## The shear modulus across crystals that contain titanium and a match to the target

My goal was to find, among 14 crystals that contain titanium, one whose shear modulus comes to 78.6 GPa within 4.0 GPa. I ran PET-OMat-S calculations in UPET for one candidate at a time. Here is the formation energy for each candidate, taken from earlier calculations:

```
candidate            formation energy (eV/atom)
Zr2TiMoSi8 (P2)                           −0.51
Zr2Hf2TiN5 (Immm)                         −1.78
TiMoN (C2)                                −0.86
TiTaAl6 (C2/m)                            −0.36
Zr2HfTiSi4Ge4 (C2)                        −0.48
TiCoNiSi6 (P3m1)                          −0.37
HfTiRu4Si4 (P4/mmm)                       −0.61
ScTi3N4 (Pm-3m)                           −1.81
Zr2TiN3 (Immm)                            −1.76
ZrHfTi3N5 (Imm2)                          −1.76
Y3TiN4 (Cmmm)                             −1.68
Ti2Nb2CN3 (I4/mmm)                        −1.21
Ti2CrWC4 (R-3m)                           −0.41
HfTi3CN3 (Amm2)                           −1.58
```

I chose with one rule in mind: for crystals that contain titanium, earlier results show the formation energy and the shear modulus mostly move in opposite directions, so a higher formation energy points to a lower shear modulus. For Zr2Hf2TiN5, my first calculation, I got 134.2 GPa. That was too high. I tried HfTiRu4Si4 next, with a formation energy of −0.61 eV/atom, which is higher, and found 58.8 GPa. The last two points, on a straight line, suggest a formation energy of about −0.92 eV/atom. Among those left, TiMoN is nearest with −0.86 eV/atom. It came out at 79.4 GPa. That makes this the crystal I was after, matching 78.6 GPa closely enough.